Candidates: 11 crystals of three elements. The density of each is calculated in turn with PBE+D3(BJ) in VASP until one reaches 4.308 g/cm³ within 0.200 g/cm³.

For guidance, the already known mean atomic mass of the candidates is tabulated below.

```
candidate                  mean atomic mass (u)
ZnIn2Te4 (I-4)                              115
P2CO3 (P6/mmm)                               20
Be2TeS2 (P-4m2)                              42
ZnW2Br4 (P-3m1)                             108
PbTiO3 (cubic perovskite)                    61
Li3BrO (Pm-3m)                               23
PCS4 (F-43m)                                 29
ZnGeP2 (I-42d)                               50
Hf5Se8S2 (Cm)                               106
Sr2Sb2O (P-3m1)                              87
Na3HSe (Pm-3m)                               30
```

Guide for crystals of three elements: a higher mean atomic mass mostly means a higher density, according to earlier results.

Li3BrO is calculated first. Its density is 3.280 g/cm³. The result is below the target, so the next candidate has a higher mean atomic mass: Be2TeS2, at 42 u. It gives 3.216 g/cm³. Contrary to expectation, the result for Be2TeS2 moved away from the target. This shows that the mean atomic mass does not account for everything. The search continues from here. To raise the value, a crystal with a higher mean atomic mass is taken: PbTiO3, at 61 u. Its result is 8.224 g/cm³. By a linear estimate from the last two results, the target lies at a mean atomic mass near 46 u. ZnGeP2, at 50 u, is the closest remaining candidate and gives 4.201 g/cm³. This crystal is the one sought. The search is complete.